Screening crystals that contain gallium for a given minimum direct gap

Using VASP 6.6.1 with PBEsol, we calculate the minimum direct gap of one candidate at a time until one of the 15 crystals that contain gallium comes within 0.07 eV of 1.74 eV.

The table below lists the volume per atom of each candidate, taken from earlier calculations.

```
candidate,volume per atom (Å³)
Lu2GaInO6 (P-3m1),13.425
AlGaCu2S4 (I-4),18.175
Sc3GaIn2N6 (C2/m),11.382
Al2Ga3As2P3 (Imm2),21.218
InGaZnO4 (R3m),11.711
GaIn2SbP2 (Imm2),26.236
Al3GaAsP3 (Pmm2),20.972
AlGa3Sb2As2 (Cm),25.698
AlGaInN3 (Cmc2_1),12.297
Sc3GaCu4O8 (P-3m1),12.210
Li3GaN2 (I4_1/amd),11.299
YGaBN3 (P3m1),11.422
NaGaSe2 (R-3m),21.374
BaGaSiH (P3m1),19.888
Al3GaCu4O8 (P-3m1),10.179
```

The search is guided by a trend seen in earlier results for crystals that contain gallium, where a larger volume per atom mostly goes with a smaller minimum direct gap. We start with Al2Ga3As2P3. Its minimum direct gap is 1.36 eV. We fell short, so next comes AlGaCu2S4, whose volume per atom of 18.175 Å³ is smaller. Its result is 1.26 eV. With AlGaCu2S4, the result moved away from the target although the volume per atom pointed the other way. We take this into account and go on. We fell short, so next comes AlGaInN3, whose volume per atom of 12.297 Å³ is smaller. Its result is 1.39 eV. Since we are below the target, we move to a smaller volume per atom. The candidate is Al3GaCu4O8 (10.179 Å³), and it gives 2.26 eV. Drawing a straight line through the two latest results, we expect the target at a volume per atom of about 11.445 Å³. We take YGaBN3, at 11.422 Å³, and obtain 1.75 eV. This crystal meets the target of 1.74 eV within the tolerance, so it is the one we were looking for. The search took five runs.